# Screening of crystals that contain oxygen by Debye temperature

Among 15 crystals that contain oxygen, a crystal with a Debye temperature of 523 K, to within 10 K, was sought. Candidates were calculated one after another with MACE-MPA-0, using MACE.

The mean atomic mass of each candidate was already known and is listed in the following table.

```json
[
  {"candidate": "Cs3Rb3Br2O2", "structure": "Fmmm", "mean atomic mass (u)": 84.69},
  {"candidate": "Sc2AlGaO6", "structure": "Cm", "mean atomic mass (u)": 28.26},
  {"candidate": "Na2CrInO4", "structure": "C2/m", "mean atomic mass (u)": 34.60},
  {"candidate": "MgZn2HgO4", "structure": "P3m1", "mean atomic mass (u)": 52.46},
  {"candidate": "HfSi2GeO8", "structure": "P1", "mean atomic mass (u)": 36.27},
  {"candidate": "ZrHfGe2O8", "structure": "I-4", "mean atomic mass (u)": 45.25},
  {"candidate": "ZrHfSiGeO8", "structure": "I-4", "mean atomic mass (u)": 41.54},
  {"candidate": "Sc6Al2O", "structure": "Fm-3m", "mean atomic mass (u)": 37.74},
  {"candidate": "ZnCu2SnO4", "structure": "P-3m1", "mean atomic mass (u)": 46.90},
  {"candidate": "AlAuO2", "structure": "R-3m", "mean atomic mass (u)": 63.99},
  {"candidate": "BaHfSO2", "structure": "P4/mmm", "mean atomic mass (u)": 75.98},
  {"candidate": "In4AsPO10", "structure": "P1", "mean atomic mass (u)": 45.32},
  {"candidate": "ZrHfNb2O8", "structure": "C222", "mean atomic mass (u)": 48.63},
  {"candidate": "AlGa3Au4O8", "structure": "P-3m1", "mean atomic mass (u)": 72.00},
  {"candidate": "AlFe2BiO6", "structure": "R3", "mean atomic mass (u)": 44.36}
]
```

The choice of candidates was guided by earlier results for crystals that contain oxygen, in which the Debye temperature was mostly lower where the mean atomic mass was higher.

The search began with AlGa3Au4O8, which gave a Debye temperature of 340 K. As the value fell short of the target, the next candidate was ZnCu2SnO4, whose mean atomic mass was lower at 46.90 u. The result was 325 K. The result for ZnCu2SnO4 moved away from the target, contrary to the rule of thumb, which showed that the mean atomic mass was not the only factor. To raise the result, a candidate with a lower mean atomic mass was selected, namely Na2CrInO4 (34.60 u). It gave 520 K. The crystal was therefore the one sought, and the search concluded.